The target is a minimum direct gap of 2.290 eV for Ba2ZrTiO6 (P4/mmm), with a tolerance of 0.005 eV. The setting to be varied is the strain along [001] under uniaxial stress. All runs use PBE in Quantum ESPRESSO. Runs are possible at -1.6, -0.8, 0, +0.8 and +1.6 %, and at no other setting.

A first calculation at 0 % yields 2.318 eV. The value is above the target. The direction to move is not yet known, so we try -1.6 %. The result is 2.358 eV. A linear estimate from the last two results points to about +1.12 %. We take the closest setting, +0.8 %, and obtain 2.287 eV. This is within the tolerance. No further run is needed.

The following table summarises the runs. The order is that in which they were carried out.

| strain (%) | minimum direct gap (eV) |
|---|---|
| 0 | 2.318 |
| -1.6 | 2.358 |
| 0.8 | 2.287 |